Which of 11 crystals of space group R3 has a maximum zone-centre phonon frequency without LO shift of 604 cm⁻¹, within 20 cm⁻¹? To find out, we calculate the maximum zone-centre phonon frequency without LO shift with PBEsol in the unnamed code, one candidate at a time. We can start from earlier results, which give the following values of mean nearest-neighbour distance for the candidates.

```
candidate     mean nearest-neighbour distance (Å)
Mg2SiGeO6                                   1.853
ZrTiZn2O6                                   1.952
Ru4Si3Ge                                    2.395
SiBPN4                                      1.498
NaZr2BiO6                                   2.112
Mg6Se5S                                     2.520
WMoN2                                       2.159
LuAl2GaO6                                   1.927
Cu6Hg3As4S12                                2.299
YAlIn2O6                                    2.004
LaLuSc2O6                                   2.100
```

Previous results give us a rule of thumb for crystals of space group R3. When their mean nearest-neighbour distance is larger, their maximum zone-centre phonon frequency without LO shift is mostly lower, and this guides the choice.

The search begins with NaZr2BiO6, giving 762 cm⁻¹. The result is above the target, so we turn to a crystal with a larger mean nearest-neighbour distance, namely Cu6Hg3As4S12 (2.299 Å), which gives 367 cm⁻¹. Drawing a straight line through the last two points suggests a mean nearest-neighbour distance of roughly 2.187 Å. The nearest remaining candidate is WMoN2 (2.159 Å), which gives 637 cm⁻¹. So the search closes without a find. To reach the target of 604 cm⁻¹, the guiding rule and the numbers gathered so far call for a mean nearest-neighbour distance between 2.159 Å and 2.299 Å. None of the candidates left to try sits there, and the nearest value we saw was 637 cm⁻¹, for WMoN2.